Which of the films with (0001) faces has the surface energy we want?

The question is which of 9 films with (0001) faces has a surface energy of 0.7 J/m², to within 0.1 J/m². To answer it, we calculate the surface energy candidate by candidate, using r2SCAN in GPAW 26.7.0.

From earlier calculations we already know the mean nearest-neighbour distance of each candidate. Here they are:

| candidate | crystal structure | film | mean nearest-neighbour distance (Å) |
|---|---|---|---|
| Li(0001) | hcp | 5.0 Å | 2.9562 |
| B(0001) | R-3m | 4.2 Å | 1.7028 |
| Cu3Sn(0001) | P6_3/mmc | 4.2 Å | 2.5933 |
| GaP(0001) | R-3m | 6.4 Å | 2.2606 |
| Na3Bi(0001) | P6_3/mmc | 9.6 Å | 3.1410 |
| Ge(0001) | hcp | 7.5 Å | 2.9199 |
| Zr3Al(0001) | P6_3/mmc | 5.0 Å | 2.9287 |
| Te(0001) | P3_121 | 9.9 Å | 2.7610 |
| HfC(0001) | P6_3/mmc | 7.0 Å | 2.2196 |

We can use a trend seen in earlier results for films with (0001) faces. Those with a larger mean nearest-neighbour distance mostly have a lower surface energy, which tells us where to look.

First we calculate Na3Bi(0001) and get a surface energy of 0.3 J/m². We are below the target, which points to a smaller mean nearest-neighbour distance. The next candidate is Zr3Al(0001), with a mean nearest-neighbour distance of 2.9287 Å, and it gives 1.8 J/m². If we draw a straight line through the last two results, the target falls at a mean nearest-neighbour distance of about 3.0844 Å. The closest remaining candidate is Li(0001) (2.9562 Å), which gives 0.5 J/m². This search ends without finding the crystal we wanted. According to the results so far and the rule we used to choose candidates, its mean nearest-neighbour distance should lie between 2.9287 Å and 2.9562 Å. None of the untried candidates has a mean nearest-neighbour distance in that range. Over all three runs, the closest result was the one for Li(0001), at 0.5 J/m².